# Adjustment of the biaxial strain in the (0001) plane to reach a chosen maximum atomic spin moment for V2SeS3 (P-6m2)

Target: a maximum atomic spin moment of 0.620 μB for V2SeS3 (P-6m2), within 0.008 μB. The setting varied is biaxial strain in the (0001) plane, and each run is carried out with LDA in VASP. Structural relaxation was carried out separately, using PBE+D3(BJ), before the properties were calculated. The workflow supports runs at the following settings only: -1.5, 0, +1.5 and +3 %.

We start at 0 %, which gives 0.503 μB. Since the value is too low and one run gives no sense of direction, -1.5 % is tried next. The result is 0.469 μB. The value has moved further from the target, so the search continues on the other side, at +1.5 %. The result is 0.541 μB. The last step went the right way but not far enough, so the next run is at +3 %. It gives 0.621 μB. As this falls within the tolerance, the search is complete after four runs. Interpolated between runs, the exact value of 0.620 μB corresponds to about +2.98 %.